At which biaxial strain in the (001) plane does the volume per atom of SeC2S2N2 (Pnma) come to 19.364 Å³, within 0.030 Å³? Calculations with rVV10 in the unnamed code are used to answer this. Calculations are available only at the following settings: 0, +1.2, +2.4 and +3.6 %.

The first run, at 0 %, gives 19.140 Å³.

It is known that stretching a crystal usually gives it more volume. As the value was too low, the search moved to +1.2 %, and the result was 19.349 Å³. The result agrees with the target of 19.364 Å³ within the tolerance, so no further runs were made.